Target band gap of Bi3SbTe4Se2 (Pm): determination of the required biaxial strain in the (010) plane

At which biaxial strain in the (010) plane does the band gap of Bi3SbTe4Se2 (Pm) come to 0.360 eV, within 0.009 eV? This is answered by TM calculations carried out in VASP 6.6.1. Prior to these calculations, the structures had been relaxed with HSE06+D3. Calculations can be carried out only at -1, 0, +1 and +2 %.

Starting at 0 %, the result is 0.294 eV. This is too low, and the direction is not yet known, so a second run is made at −1 %. It gives 0.231 eV. The linear estimate based on the last two runs is +1.0 %. Taking the nearest available setting, +1 %, yields 0.358 eV. The result at +1 %, 0.358 eV, meets the target of 0.360 eV. Three runs were needed in total.